### CdSn2O3 (C2/m): the strain along [010] under uniaxial stress required for a prescribed volume per atom

The aim was to find the strain along [010] under uniaxial stress that brings the volume per atom of CdSn2O3 (C2/m) to 17.691 Å³, within a tolerance of 0.020 Å³, on the basis of r2SCAN+D3(BJ)-ATM calculations carried out in the unnamed code. Runs can be carried out only at -2.4, -1.2, 0, +1.2 and +2.4 %, with no intermediate settings.

We began at 0 %, which yields 17.491 Å³. With the current value too low, the choice of the next setting follows from the fact that stretching a crystal usually gives it more volume. Accordingly, +2.4 % is calculated next and yields 17.700 Å³. This value is within the tolerance, so the search ends after two runs. An exact value of 17.691 Å³ would correspond, by interpolation, to about +2.30 %.